Finding the pressure that gives CaLiAlAg (F-43m) a chosen minimum optical phonon frequency

This search asks which pressure gives CaLiAlAg (F-43m) a minimum optical phonon frequency of 159.8 cm⁻¹, with a tolerance of 2.0 cm⁻¹. The answer comes from a series of calculations with PBEsol in VASP 6.6.1. Only 0, 2.5, 5, 7.5 and 10 GPa are available as settings for the runs, and any answer must be chosen from among them.

Our first calculation, at 0 GPa, yields 111.8 cm⁻¹.

Since the first run sat at the edge of the available settings and its value was too low, all remaining candidates lie on one side. Of these, 5 GPa comes next, and it gives 139.1 cm⁻¹.

That step helped, though not enough. Going further, to 10 GPa, we get 160.1 cm⁻¹.

This is close enough to 159.8 cm⁻¹ to count as a match, so no further runs are needed. In total we made three runs.

For a more precise answer, interpolation between the runs puts exactly 159.8 cm⁻¹ at about 9.93 GPa.